**Search among films that contain indium for a crystal with a given ionisation energy**

Calculations with PBE in GPAW were run on one candidate at a time to find which of 12 films that contain indium had an ionisation energy of 6.568 eV, within 0.080 eV.

Earlier calculations had already given band gap for every candidate. These values are listed below.

```
candidate         crystal structure    film  band gap (eV)
GaInAs2(11-20)                  R3m  10.6 Å          0.727
AlGaInAs3(010)                 Imm2   8.3 Å          1.080
InAgS2(110)                   I-42d   4.2 Å          1.975
Al4InSb5(100)                  Imm2   6.7 Å          0.183
In2Se3(0001)                   R-3c   9.4 Å          1.113
SrIn2P2(11-20)             P6_3/mmc   4.1 Å          0.719
CsInI2(10-10)                 P-3m1   4.5 Å          2.291
LiInTe2(110)                  I-42d  11.5 Å          1.653
InAuTeSe(11-20)                 R3m   6.8 Å          0.303
NbInO4(001)                    P2/c   7.8 Å          2.467
KIn2AgSe2(11-20)              P-3m1   4.1 Å          0.927
In2TeS(100)                  Pmn2_1   4.3 Å          1.125
```

For films that contain indium, earlier results indicated that ionisation energy mostly rose with band gap, with a larger band gap giving a higher ionisation energy. Candidates were chosen accordingly. The first calculation, for In2Se3(0001), gave 6.211 eV. Being too low, the value called for a crystal with a larger band gap. LiInTe2(110), at 1.653 eV, was chosen and gave 5.610 eV. Contrary to the rule of thumb, LiInTe2(110) moved the result away from the target. This showed that band gap alone did not decide the outcome, and the search went on. Being too low, the value called for a crystal with a larger band gap. NbInO4(001), at 2.467 eV, was chosen and gave 6.561 eV. Its result lay close enough to the target of 6.568 eV, so this was the crystal that was looked for.